Task: find the biaxial strain in the (001) plane at which the volume per atom of FeNi3 (Cu3Au type) reaches 10.70 Å³, within 0.02 Å³. Calculations use r2SCAN in the unnamed plane-wave code. The run grid is fixed at -4.5, -3, -1.5 and 0 %. Points between these settings cannot be run.

The first run is at -3 %. It gives 10.54 Å³.
Current result: too low. From physics, stretching a crystal usually gives it more volume. So the search moves to 0 %. Result: 10.85 Å³.
By a straight line through the last two results, the target lies at about -1.5 %. Closest setting: -1.5 %. It gives 10.70 Å³.
The target was 10.70 Å³. This result is within the tolerance, so the search stops.